## The thickness of a film with (110) faces at which BP (zinc blende) reaches a target ionisation energy

The task is to set the thickness of a film with (110) faces so that the ionisation energy of BP (zinc blende) is 5.468 eV, give or take 0.006 eV. We use PBE calculations in VASP 6.6.1. The relaxation of the structures was done beforehand, with PBEsol. The runs are limited to 6.4, 11.2, 16 and 20.8 Å.

The first run is at 11.2 Å. It gives 5.532 eV.

That is too high. To find out which way to go, we make a second run at 6.4 Å. The result is 5.752 eV.

The result moved away from the target. We turn around and run at 16 Å. It gives 5.472 eV.

This is within the tolerance, and the search is finished.

Here are all the runs, from first to last.

| thickness (Å) | ionisation energy (eV) |
|---|---|
| 11.2 | 5.532 |
| 6.4 | 5.752 |
| 16 | 5.472 |